Share of Se replaced by S as a control parameter for the mean nearest-neighbour distance of GeSnSe4 (single layer)

Calculations with PBEsol in VASP are used to locate the share of Se replaced by S at which GeSnSe4 (single layer) has a mean nearest-neighbour distance of 2.447 Å, within 0.004 Å. Calculations are available only at 0, 37.5, 50, 87.5 and 100 %.

The search starts at 87.5 %, where the result is 2.457 Å.

This is too high, and a single run does not show which direction lowers it, so a second run is made at 37.5 %. It gives 2.509 Å.

A linear estimate from the last two runs places the target near 97 %. The closest setting that can be used is 100 %, and it yields 2.446 Å.

The result is close enough to 2.447 Å to lie within the tolerance, so the search stops here.